## Search for a prescribed band gap among crystals that contain germanium

Using GPAW with PW91, we screen 15 crystals that contain germanium one by one for a band gap of 0.98 eV within 0.10 eV. Geometries come from an earlier relaxation with r2SCAN.

The mean atomic mass, already known, is listed for each candidate:

| candidate | mean atomic mass (u) |
|---|---|
| SiGeO4 (C2) | 27 |
| ZrSiGeSnO8 (Pmmm) | 37 |
| Pd4Ir4Si7Ge (Pm) | 91 |
| Zr2SiGeO8 (Pmmm) | 34 |
| GeSnTeSe (Cm) | 99 |
| ScAuGe (P6_3mc) | 105 |
| MgGeN2 (Pna2_1) | 31 |
| Si2GeSn (P3m1) | 62 |
| CaGeCO (P3m1) | 35 |
| SiGeSn2O8 (Pmmm) | 39 |
| GeSnCO (P3m1) | 55 |
| Mg3Si2GeSb6 (P31m) | 78 |
| GaGePbH (P3m1) | 88 |
| Si2GeSnO8 (P1) | 31 |
| GeS (wurtzite) | 52 |

For crystals that contain germanium, earlier results link a higher mean atomic mass mostly to a smaller band gap. This guides the selection.

1. First, SiGeSn2O8 is calculated: 1.17 eV.
2. The value is too high. GeS, with a higher mean atomic mass (52 u), gives 1.00 eV.

This crystal is the one sought, and the search ends.